The search covers 11 crystals that contain phosphorus, with a target shear modulus of 40.8 GPa and a tolerance of 2.0 GPa. The shear modulus of one candidate at a time is calculated with PET-OMat-S in UPET 0.3.1.

For each candidate, the volume per atom from previous calculations is given in the table below.

```
candidate,volume per atom (Å³)
Al4In4Bi4As3P (Imm2),30.821
GeSnAsP (Cm),21.999
NaBiP2Se6 (P2_1),26.917
FeCoSb2PS (Pm),16.977
In3AsP2 (I-4m2),27.484
CuPdP (P-62m),13.719
OsAsP (P2_12_12),16.215
HfNi4AsP (Cmmm),12.725
Cs2Rb2PCl (R-3m),48.702
Al2PN (P-4m2),15.048
In5As2P3 (I-4m2),27.697
```

Earlier results for crystals that contain phosphorus show that a larger volume per atom mostly comes with a lower shear modulus. This trend guides the choice of candidates.

First, HfNi4AsP is calculated. Its shear modulus is 70.3 GPa. Too high. Moving to a larger volume per atom, the next candidate is GeSnAsP (21.999 Å³), with a result of 27.9 GPa. Drawing a straight line through the two latest results gives a volume per atom of roughly 19.177 Å³. Among the candidates left, FeCoSb2PS (16.977 Å³) is closest and gives 68.5 GPa. Outcome of the screening: no match. Expected range of volume per atom, from the results and the search rule: 16.977 Å³ to 21.999 Å³. Untried candidates in that range: none. Closest computed value: 27.9 GPa, for GeSnAsP.